Locating the biaxial strain in the (110) plane that yields a desired density for KLiSe (P4/nmm)

The aim is a density of 2.870 g/cm³ (tolerance 0.005 g/cm³) for KLiSe (P4/nmm), to be reached by varying the biaxial strain in the (110) plane. Calculations use AM05 in VASP. The accessible settings are restricted to -0.75, 0, +0.75 and +1.5 %.

A first calculation at 0 % returns 2.838 g/cm³.

-0.75 % is chosen next because the value is too low and stretching a crystal usually lowers its density. This run gives 2.870 g/cm³.

The result is close enough to the target of 2.870 g/cm³, so no further runs are needed.